# Tuning the mean nearest-neighbour distance of WB (Cmcm) by strain along [001] under uniaxial stress

This section finds the strain along [001] under uniaxial stress at which the mean nearest-neighbour distance of WB (Cmcm) comes to 2.1075 Å, within 0.0020 Å, using calculations with PBE in VASP. Calculations are available only at -1.5, -0.75, 0, +0.75 and +1.5 %.

The calculation at -1.5 %, the first in the series, gives 2.0854 Å. The value found up to this point is too low. Stretching a crystal usually moves its atoms apart, so the search moves to 0 %, where the result is 2.1006 Å. The last two runs, joined by a straight line, point to about +0.68 %. The nearest setting on offer is +0.75 %. It gives 2.1083 Å. The result is within the tolerance, and with that the search is complete after three runs.